We want to find the thickness of a film with (101) faces at which FePt (P4/mmm) has a maximum atomic spin moment of 2.984 μB, with a tolerance of 0.001 μB. To do this, we run PBEsol calculations in VASP 6.6.1 at several settings. Only a fixed set of settings is available for the runs, namely 4.4, 8.7, 13.1 and 17.5 Å.

The first run, at 4.4 Å, gives 3.113 μB.

With the starting setting at one extreme and its result too high, the remaining options all lay in one direction. Following that direction, 8.7 Å was run next and gave 2.985 μB.

This result meets the target within the tolerance, so we stopped the search at this point.